I am searching 9 point defects in crystals that contain tin for a maximum gap near the Fermi level of 0.407 eV, within 0.060 eV, calculating one candidate at a time with r2SCAN in VASP.

Here is the distance to the site's neighbours of each candidate, as known from earlier work:

\begin{tabular}{lrrr}
\hline
candidate & crystal structure & defect & mean distance to neighbours (Å) \\
\hline
SiGe4SnN8 & C2/m & 6.25\% C & 2.0423 \\
GeSn2Te2Se & P3m1 & Tl-doped, cell of 24 atoms & 3.0907 \\
SiSn & Imm2 & Mg-doped, cell of 30 atoms & 2.7215 \\
Si2SnN4 & Pm & Ga-doped, cell of 28 atoms & 1.8766 \\
HfSn3O8 & Cmmm & Sb-doped, cell of 24 atoms & 2.0929 \\
Sn2SeO3 & R-3m & P-doped, cell of 24 atoms & 2.5463 \\
Hf3SnO8 & Immm & Bi-doped, cell of 24 atoms & 2.2001 \\
SnS2 & Fd-3m & Li-doped, cell of 24 atoms & 2.6523 \\
SnSbPS6 & R3 & Cd-doped, cell of 36 atoms & 2.7255 \\
\hline
\end{tabular}

I go by a trend among point defects in crystals that contain tin: a larger distance to the site's neighbours usually comes with a smaller maximum gap near the Fermi level. For Cd-doped SnSbPS6, the first candidate, the result is 0.569 eV. Too high. I moved to Tl-doped GeSn2Te2Se, whose distance to the site's neighbours is larger (3.0907 Å), and got 0.396 eV. This is within tolerance, so the search ends here after two runs.